### Locating a prescribed band gap within crystals of space group P-4m2 that contain sulfur

Among 8 crystals of space group P-4m2 that contain sulfur, one with a band gap of 0.48 eV, within 0.05 eV, is wanted. Calculations with HSE06 in the unnamed code treat one candidate at a time. The crystal structures had been relaxed beforehand with a different method, PBE.

We know the mean atomic mass of all candidates beforehand. It is given in the table.

| candidate | mean atomic mass (u) |
|---|---|
| ZrTiS4 | 45 |
| CuHgTeS | 106 |
| YNbS2O2 | 46 |
| Zn2TeS | 73 |
| MgMnS2 | 36 |
| ZnHgTeS | 106 |
| CdHgTeS | 118 |
| Zr2HfTiS8 | 55 |

Among crystals of space group P-4m2 that contain sulfur, a higher mean atomic mass has in earlier results mostly gone together with a smaller band gap. The search draws on this tendency.

The first candidate is Zr2HfTiS8. Its band gap comes out as 1.21 eV. Too high a result points to a crystal with a higher mean atomic mass. The choice is Zn2TeS, with 73 u. It yields 1.85 eV. The result for Zn2TeS moved away from the target, against the rule of thumb. The mean atomic mass is evidently not all that counts. The search continues. The next candidate, ZnHgTeS, has a higher mean atomic mass of 106 u, since the last result was too high. It gives 0.65 eV. Since the value is too high, the next candidate should have a higher mean atomic mass. For CdHgTeS (118 u), the result is 0.50 eV. With this result the target is met within the tolerance. This crystal is the answer, and the search took four runs.